Using PET-OMat-S+D3(BJ) in UPET, we calculate the bulk modulus of 13 crystals of space group Cm one at a time until one lies within 4 GPa of 97 GPa.

The table below lists the volume per atom of each candidate from earlier calculations.

```
candidate	volume per atom (Å³)
AlGaInSb3	30.9
Y2VAlO7	14.2
AlGa2P2N	16.8
In6Te3Se2S	31.8
MgZn2Al3Sb3Te3	29.4
In4BSb3As2	28.4
SiGeSnN4	10.5
HfPt2Se5S	21.4
Cs6ZnSnSe6	40.3
Y2VInO7	15.7
Al5Ga3Sb8	29.0
In5As4P	28.0
AlGa4As5	22.9
```

Among crystals of space group Cm, a larger volume per atom has mostly gone with a lower bulk modulus in earlier results. The search uses this to choose candidates.

For Al5Ga3Sb8, the first candidate, the calculation gives 51 GPa. This is too low, so the next candidate has a smaller volume per atom: HfPt2Se5S, with 21.4 Å³. It gives 43 GPa. HfPt2Se5S does not follow the rule of thumb: its result lies further from the target. Other factors besides the volume per atom matter, so we continue. Since the value is below the target, the next choice is Y2VAlO7, whose volume per atom is smaller at 14.2 Å³. The result is 117 GPa. Drawing a straight line through the last two results gives a volume per atom of about 16.1 Å³ for the target. Next, then, is Y2VInO7 (15.7 Å³), with 99 GPa. The search ends with this crystal, which meets the target after four runs.